Finding the biaxial strain in the (0001) plane that gives WC (WC type) a set volume per atom

The biaxial strain in the (0001) plane is sought at which the volume per atom of WC (WC type) comes to 10.707 Å³ (tolerance 0.030 Å³). Method: PBE in VASP. The available settings are 0, +1, +2 and +3 %, and no others.

A first run at +2 % yields 10.902 Å³.

So far the value is too high, and stretching a crystal usually gives it more volume. This points to +1 %, giving 10.727 Å³.

This lies within the tolerance. Done after two runs.